At which strain along [0001] under uniaxial stress does the density of In2SbP (R3m) reach 5.236 g/cm³, within 0.004 g/cm³? This is determined here through r2SCAN calculations in VASP. Only the settings -1.5, -0.75, 0, +0.75 and +1.5 % are accessible to the calculations.

A first calculation is made at +1.5 %, with the result 5.189 g/cm³. At this stage the result is too low. It is known that stretching a crystal usually lowers its density. The search therefore moves to 0 %, where the value is 5.235 g/cm³. This meets the target within the tolerance. The search concludes after two runs.